Which of these 10 crystals of space group P2 has a formation energy of -3.014 eV/atom, give or take 0.100 eV/atom? We go through them one by one, computing the formation energy with PBE in VASP. Each candidate's mean nearest-neighbour distance is already known from earlier calculations, and the table below lists them:

| candidate | mean nearest-neighbour distance (Å) |
|---|---|
| CdHgTeS | 2.64 |
| TiSiSe4 | 2.32 |
| AlGaCdS4 | 2.33 |
| TiVMoSi6 | 2.51 |
| ZrHf2MoO8 | 2.05 |
| LuYTaNbO8 | 1.98 |
| Li2MnFeO4 | 2.00 |
| W5Mo3 | 2.75 |
| HfSiGeTe6 | 2.60 |
| HfSi2SnO8 | 1.84 |

Earlier results for crystals of space group P2 show that a larger mean nearest-neighbour distance mostly goes with a higher formation energy, and we use that to pick the next candidate.

The first calculation is for LuYTaNbO8, and the result is -3.216 eV/atom. The value is too low. The next choice is therefore ZrHf2MoO8, which has a larger mean nearest-neighbour distance of 2.05 Å, and its result is -3.026 eV/atom. The result for ZrHf2MoO8 is -3.026 eV/atom, close enough to -3.014 eV/atom, and that took two runs in total.